We search 8 films with (11-20) faces for an ionisation energy of 5.64 eV, within 0.07 eV. Each candidate needs its own calculation. These use vdW-DF-cx in SIESTA. The band gap of each candidate was calculated earlier. The next table gives these values.

| candidate | crystal structure | film | band gap (eV) |
|---|---|---|---|
| Al2CuAgO4(11-20) | P-6m2 | 4.4 Å | 1.010 |
| KCaCO3F(11-20) | P-6m2 | 5.2 Å | 4.413 |
| GaInTe2(11-20) | R-3m | 4.3 Å | 0.664 |
| InGaZnO4(11-20) | R3m | 6.6 Å | 1.558 |
| LiCl(11-20) | wurtzite | 7.9 Å | 5.955 |
| SrCd2SbP(11-20) | P3m1 | 9.0 Å | 0.567 |
| InCuO2(11-20) | R3m | 3.5 Å | 0.637 |
| LiAgCl2(11-20) | R3m | 4.0 Å | 3.506 |

We know something about films with (11-20) faces from earlier results. Their band gap and ionisation energy mostly rise together. So a candidate with a larger band gap likely has a higher ionisation energy.

1. SrCd2SbP(11-20) is calculated first. Its ionisation energy is 3.95 eV.
2. This is too low. So we pick a crystal with a larger band gap: KCaCO3F(11-20), with 4.413 eV. It gives 5.64 eV.

The tolerance is met. We have found the crystal we were looking for.